Target: a bulk modulus of 109.8 GPa for Ag (fcc), within 4.0 GPa. Setting varied: share of Ag replaced by Pd. Method: PBE in VASP. For this question, the choice is limited to 0, 25, 50, 75 and 100 %, since those are the only settings at which runs are possible.

Starting at 100 %, we obtain 169.1 GPa. Starting from an extreme setting, the first result was too high. Settings on that side are exhausted by definition, so we move inward to 75 %. The result there is 145.6 GPa. The direction was right, but the step was too short. The next run, further on at 50 %, gives 125.8 GPa. Drawing a straight line through the last two results, the target falls at about 30 %. The nearest setting we can use is 25 %. It gives 107.0 GPa. That result is close enough to the target, and the search ends.